### Adjustment of the mean nearest-neighbour distance of HfTaSe4 (single layer) through the biaxial strain in its plane

The question addressed here is which biaxial strain in its plane yields a mean nearest-neighbour distance of 2.613 Å for HfTaSe4 (single layer), within 0.002 Å. It is answered by PET-OMat-S calculations in UPET. Runs are possible at -3, -1.5, 0, +1.5 and +3 % only, and no other settings were considered.

Starting at 0 %, the calculation yields 2.629 Å.

Because stretching a crystal usually moves its atoms apart, and the current value is too high, the search was moved to -1.5 %. There, 2.621 Å was obtained.

Assuming a linear dependence between the last two points, the target would be reached at about -3.0 %. At -3 %, the nearest setting available, 2.614 Å is obtained.

Since the deviation from 2.613 Å is within the tolerance, this setting was accepted and the search was terminated after three runs.